Which of these 12 crystals of space group R3m has an effective hole mass of 0.62 mₑ, give or take 0.02 mₑ? We go through them one by one, computing the effective hole mass with PBEsol in Quantum ESPRESSO.

From earlier calculations we already know the band gap of each candidate, which is listed here:

\begin{tabular}{lr}
\hline
candidate & band gap (eV) \\
\hline
Zn2Cd2SeS3 & 0.43 \\
Zn2PI & 0.79 \\
Mg4CdS5 & 2.24 \\
Zn3Be2Se2S3 & 2.01 \\
ZrTiPb2O6 & 2.58 \\
MgZn4SeS4 & 1.59 \\
Rb2IBrO6 & 3.04 \\
Zn2Cd3Se2S3 & 1.02 \\
Al7Sb3As4 & 0.49 \\
MgZn4S5 & 2.17 \\
ZnCd4Te4Se & 0.38 \\
Ga3BP4 & 0.74 \\
\hline
\end{tabular}

So, going by earlier results for crystals of space group R3m, a larger band gap mostly means a larger effective hole mass, and that is how the candidate is chosen.

The first calculation is for Zn2Cd3Se2S3, and the result is 0.24 mₑ. We're below the target, so we pick MgZn4S5, whose band gap of 2.17 eV is larger. That gives 0.46 mₑ. Drawing a straight line through the last two points, the target should sit near a band gap of 3.01 eV. The closest remaining candidate is Rb2IBrO6, at 3.04 eV, which gives 1.31 mₑ. The linear estimate from the last two results is a band gap of about 2.33 eV. Of those left, Mg4CdS5 is nearest, with 2.24 eV, and it comes out at 0.61 mₑ. So the search stops here, since this crystal is the one we were after, found after four runs.